This search looks for the biaxial strain in the (001) plane that gives Si2GeO6 (C2) a volume per atom of 13.707 Å³, within 0.040 Å³. All runs use CHGNet 0.3.0 in the chgnet package. Calculations can be done for -3, -2, -1 and 0 % and for no other settings.

Starting point: -3 %. Result: 13.220 Å³. Current value: too low. Since stretching a crystal usually gives it more volume, the search moves toward -2 %. The run at -2 % gives 13.443 Å³. By a straight line through the last two results, the target lies near -0.8 %. -1 % is the closest setting available. It yields 13.637 Å³. The value moved toward the target but did not reach it. 0 %, further on, gives 13.837 Å³. Result: no available setting fits. The target of 13.707 Å³ falls between -1 % and 0 %. Neither result is within the tolerance. Best result: -1 %, with 13.637 Å³. A straight line between the two would hit the target near -0.6 %.

Here are the runs, in the order in which they were done.

```json
[
  {"strain (%)": -3, "volume per atom (Å³)": 13.220},
  {"strain (%)": -2, "volume per atom (Å³)": 13.443},
  {"strain (%)": -1, "volume per atom (Å³)": 13.637},
  {"strain (%)": 0, "volume per atom (Å³)": 13.837}
]
```